To find the biaxial strain in the (0001) plane that gives LaCeO3 (P3m1) a volume per atom of 15.521 Å³ within 0.010 Å³, I ran a series of PBEsol calculations with VASP. I could run the calculations only at the following settings: 0, +0.8, +1.6 and +2.4 %.

I began at 0 %, which gave 15.428 Å³.

The last result was too low, and because stretching a crystal usually gives it more volume, the following run used +0.8 %. It returned 15.514 Å³. Since this value lies within the tolerance, no further runs were needed, and the search took two runs in total.